The question now is at which strain along [100] under uniaxial stress the band gap of MgZn7Te8 (Pm) reaches 1.181 eV, to within 0.008 eV. I answer it with PBEsol calculations in VASP. Keep in mind that the only settings I am able to compute are 0, +0.8, +1.6 and +2.4 %.

Starting at 0 %, I find 1.274 eV. My first run used a setting at one end of the range, and the value came out too high. That leaves settings on one side only, so I try +1.6 % next, which gives 1.206 eV.

A straight line through the last two runs reaches the target at about +2.19 %. The nearest setting available is +2.4 %, which gives 1.167 eV. No available setting works here. The target of 1.181 eV falls between the results of the neighbours +1.6 % and +2.4 %, and neither is within the tolerance. The closest is +2.4 % at 1.167 eV. Interpolating linearly, I would expect the target at roughly +2.11 %.